The in-plane stress of Sc2Se3 (Pnma) as a function of biaxial strain in the (100) plane

At which biaxial strain in the (100) plane does the in-plane stress of Sc2Se3 (Pnma) come to −1.57 GPa, within 0.30 GPa? We answer this with calculations using r2SCAN in VASP 6.6.1. Calculations were possible only at -2, -1, +1 and +2 %.

We start at +2 %, which gives 2.42 GPa. The value so far is too high. Since more stretching needs more tensile stress, the next setting should lie on the side that corrects this, so we try +1 %, which gives 1.28 GPa. Still short of the target after a step in the right direction, we move on to −1 % and get −1.40 GPa. That is close enough to the target of −1.57 GPa, and the search stops after three runs.